**Finding the strain along [010] under uniaxial stress that gives Lu2ScAlO6 (C2/m) the wanted mean nearest-neighbour distance**

So, for Lu2ScAlO6 (C2/m), we're looking for the strain along [010] under uniaxial stress where the mean nearest-neighbour distance comes out at 1.9750 Å, within 0.0007 Å. Each run is a PBEsol calculation in the unnamed code. Our options for the calculation are -3, -1.5, 0, +1.5 and +3 %. Any answer has to be one of these.

The first run, at 0 %, gives 1.9718 Å. With the value too low, and given that stretching a crystal usually moves its atoms apart, the next setting to try is +1.5 %. It gives 1.9754 Å. So we are within the tolerance of the target and can stop here.